## Selecting one of the films with (100) faces by its ionisation energy

This memo covers a search through 9 films with (100) faces for an ionisation energy of 7.4 eV, with a tolerance of 0.1 eV. I run r2SCAN calculations in VASP on one candidate at a time.

For each candidate, the band gap is known from earlier calculations:

```
candidate        crystal structure    film  band gap (eV)
GaAlN2(100)                 Pca2_1  13.6 Å          2.624
GaIn2Sb3(100)                 Imm2   9.0 Å          0.909
Ga2O3(100)                    C2/m   6.0 Å          2.858
In3SbAs2(100)                I-4m2   8.8 Å          0.918
TiGeO4(100)                P-42_1m   4.6 Å          3.567
TlS(100)                    I4/mcm  11.5 Å          1.327
Li2SO4(100)                 P2_1/c   8.1 Å          6.721
CsCSN(100)                    Pnma  11.9 Å          4.872
BeAg2SnSe4(100)                I-4   8.8 Å          1.172
```

For films with (100) faces, earlier results link a larger band gap to a higher ionisation energy in most cases. That guided which candidate I took.

1. For TiGeO4(100), the first candidate, I get 8.5 eV.
2. Above the target, so next comes BeAg2SnSe4(100), whose band gap is smaller at 1.172 eV. It gives 5.1 eV.
3. A straight line through the last two results puts the target at a band gap of about 2.792 eV. Of the remaining candidates, Ga2O3(100) comes nearest (2.858 eV), and it gives 7.4 eV.

This crystal meets the criterion, so I stopped after three runs.